**Determination of the pressure at which K4ZnAs2 (R-3m) attains a target volume per atom**

For K4ZnAs2 (R-3m), the pressure giving a volume per atom of 34.5 Å³, with a tolerance of 0.1 Å³, was searched for. The calculations were carried out at the r2SCAN level using VASP. Calculations can be performed only at the following settings: 0, 0.5, 1 and 1.5 GPa.

The search was started at 0 GPa. The result was 36.4 Å³. A value that is too high has been obtained up to this point. Since pressure lowers the volume per atom, the setting 1 GPa is selected next, and the result is 34.5 Å³. The search was concluded at 1 GPa, where 34.5 Å³ meets the target of 34.5 Å³. Altogether, two runs were needed.